## Searching crystals that contain aluminium for a target formation energy

The target is a formation energy of -0.833 eV/atom, within 0.020 eV/atom. The candidates are 12 crystals that contain aluminium. Each is calculated in turn with PBEsol in VASP.

From earlier calculations we have the following volumes per atom.

| candidate | structure | volume per atom (Å³) |
|---|---|---|
| Al3Ga2InP5N | Cm | 19.16 |
| AlGaB2N4 | P3m1 | 8.36 |
| Al3In3Sb3As2P | Cm | 27.85 |
| Al2WMoN4 | P3m1 | 11.05 |
| LuYMgAl | F-43m | 23.34 |
| Al5CoNi | Cm | 13.62 |
| Mn2AlCo4Ge | P4/nmm | 11.20 |
| La2Al6AuPt | Cm | 20.24 |
| Al4CuRh | Cmmm | 16.30 |
| AlIn3Cu4O8 | P2/m | 12.72 |
| Al2In2AsP3 | Pmm2 | 23.37 |
| Al2GaInNi4 | Pmmm | 12.58 |

The choice rests on earlier results for crystals that contain aluminium. There, a larger volume per atom mostly comes with a higher formation energy.

Mn2AlCo4Ge is calculated first. Its formation energy is -0.327 eV/atom. Too high. The next candidate needs a smaller volume per atom. We take AlGaB2N4, at 8.36 Å³. The result is -0.837 eV/atom. The result meets -0.833 eV/atom. So this crystal is the answer.